At which pressure does the mean nearest-neighbour distance of ZrCl4 (P2/c) reach 2.366 Å, within 0.001 Å? We answer this with r2SCAN+D3(BJ) calculations in VASP. The accessible settings are restricted to 0, 1.5, 3 and 6 GPa.

At 0 GPa, the result is 2.393 Å. The current value is too high, and pressure usually brings the atoms closer together. The search therefore moves to 3 GPa, with 2.378 Å. A straight line through the last two runs reaches the target at about 5.4 GPa. The nearest available setting, 6 GPa, gives 2.366 Å. This meets the target of 2.366 Å within tolerance, ending the search after three runs.